Locating a crystal with a specified longitudinal speed of sound among crystals that contain platinum

The question was which of 13 crystals that contain platinum had a longitudinal speed of sound of 3.3 km/s, within 0.1 km/s. The longitudinal speed of sound was calculated for one candidate at a time with PET-OMat-S in UPET. The volume per atom of each candidate was already known from earlier calculations and is listed below.

```json
[
  {"candidate": "ThPtPb", "structure": "P-62m", "volume per atom (Å³)": 24.87},
  {"candidate": "Al5CoNi2PtRu", "structure": "Amm2", "volume per atom (Å³)": 12.83},
  {"candidate": "MgTaPt2", "structure": "P4/mmm", "volume per atom (Å³)": 16.17},
  {"candidate": "Fe4Ni2PdPt", "structure": "Pmm2", "volume per atom (Å³)": 12.61},
  {"candidate": "MnFeCo2Ni2Pt2", "structure": "P4/mmm", "volume per atom (Å³)": 12.49},
  {"candidate": "PtMo3", "structure": "Pm-3n", "volume per atom (Å³)": 15.66},
  {"candidate": "MnFe2CoPt2", "structure": "P4/mmm", "volume per atom (Å³)": 13.47},
  {"candidate": "FeCo2Pt3", "structure": "C2/m", "volume per atom (Å³)": 13.66},
  {"candidate": "FeNi4Pd2Pt", "structure": "P4mm", "volume per atom (Å³)": 12.76},
  {"candidate": "PtS", "structure": "P4_2/mmc", "volume per atom (Å³)": 19.01},
  {"candidate": "Mn6PtOsN2", "structure": "P4/mmm", "volume per atom (Å³)": 11.53},
  {"candidate": "Al2Ni3Pt3", "structure": "Fmmm", "volume per atom (Å³)": 13.26},
  {"candidate": "Mn2Pd5Pt", "structure": "P4/mmm", "volume per atom (Å³)": 15.06}
]
```

Among crystals that contain platinum, earlier results had shown that a larger volume per atom was mostly accompanied by a lower longitudinal speed of sound. I used this to choose the next candidate.

The first candidate was FeCo2Pt3, whose longitudinal speed of sound came out as 4.2 km/s. The value exceeded the target, and PtS, whose volume per atom of 19.01 Å³ was larger, was calculated next. It gave 4.0 km/s. Since the result was too high, the next candidate was chosen with a larger volume per atom. This was ThPtPb (24.87 Å³), which gave 3.3 km/s. This crystal met the target within the tolerance, which concluded the search after three runs.